## Formation energy across crystals of space group Pmm2: looking for a match to the target

Using PBEsol in VASP, the formation energy was calculated for one candidate at a time, to find which of 16 crystals of space group Pmm2 reaches -0.566 eV/atom, within 0.100 eV/atom.

The candidates are listed below together with their mean atomic mass, which was already available.

| candidate | mean atomic mass (u) |
|---|---|
| MnFe6Co | 56.1 |
| ZrHfGe2N4 | 58.9 |
| Zn2CdHgTe2Se2 | 107.1 |
| In2CuAg3Au2 | 126.3 |
| Ti2Al3Rh | 46.6 |
| Co7Ni | 58.9 |
| LaGaPt2Ge | 134.3 |
| Ag3Hg3Sn2 | 145.3 |
| Cr3MoO12 | 27.7 |
| MnFeNiPd | 69.0 |
| Al6Co2NiCuPt2 | 66.0 |
| Sr2ZrTiO6 | 41.0 |
| Zr2TaVSi4 | 65.8 |
| AlGaBiP | 84.2 |
| HgSnTeSe | 131.5 |
| SrCaZrTiO6 | 36.3 |

Earlier results for crystals of space group Pmm2 show that those with a higher mean atomic mass mostly have a higher formation energy. This guides the choice of the next candidate.

The search begins with Zn2CdHgTe2Se2, which gives -0.395 eV/atom. Too high, so we looked for a lower mean atomic mass. The choice is AlGaBiP, whose mean atomic mass is 84.2 u, and the result is -0.092 eV/atom. With AlGaBiP the value went the wrong way, contrary to the rule of thumb. Clearly the mean atomic mass does not decide everything, and the search goes on. Since the value is too high, the next candidate should have a lower mean atomic mass. That is MnFeNiPd, at 69.0 u, and it yields 0.031 eV/atom. The result for MnFeNiPd moved away from the target, against the rule of thumb, so the mean atomic mass is not all that matters. The search continues. Since the value is too high, the next candidate should have a lower mean atomic mass. That is Ti2Al3Rh, at 46.6 u, and it yields -0.548 eV/atom. The search is finished: this is the crystal that was sought, found after four runs.